I am looking for the share of S replaced by Sb at which the lattice parameter c of Cu3PS4 (Pmn2_1) comes to 6.2041 Å (within 0.0080 Å), using r2SCAN in the unnamed plane-wave code. My runs are restricted to 0, 3.12, 6.25 and 12.5 %.

I started at 6.25 %, which gives 6.1204 Å.

The value is too low so far. With only one point the direction is unknown, so next I calculated at 12.5 % and got 6.2027 Å.

This result lies within the tolerance, and I ended the search at this point.